### The biaxial strain in the (010) plane that gives TiSi2 (Fddd) a chosen density

At which biaxial strain in the (010) plane does the density of TiSi2 (Fddd) come to 4.135 g/cm³, within 0.010 g/cm³? Calculations with SevenNet-l3i5 in SevenNet 0.13.0 answer this. Only the settings -3, -1.5, 0, +1.5 and +3 % are available for this search.

The first run, at 0 %, gives 4.063 g/cm³. So far the result is too low, and stretching a crystal usually lowers its density. The next run therefore uses -1.5 % and yields 4.139 g/cm³. The value falls within the tolerance of the target, which ends the search.